How the strain along [11-20] under uniaxial stress can bring Ti3V2CN4 (R-3m) to a wanted transverse strain

The aim of this part is to find the strain along [11-20] under uniaxial stress at which the transverse strain of Ti3V2CN4 (R-3m) reaches 0.658 %, to within 0.070 %, using MACE-MPA-0 calculations in MACE 0.3.16. Only the settings -2.4, -1.2, +1.2 and +2.4 % were available for the runs.

The search begins at +1.2 %, where the result is -0.344 %. It is known that a crystal that is stretched in one direction usually shrinks across it. As the current value was too low, this pointed towards -1.2 %, and that run returned 0.344 %. A linear estimate from the last two runs puts the target near -2.3 %, so I chose the nearest available setting, -2.4 %, where the result is 0.695 %. This is close enough to the target of 0.658 %, so the search ended after three runs.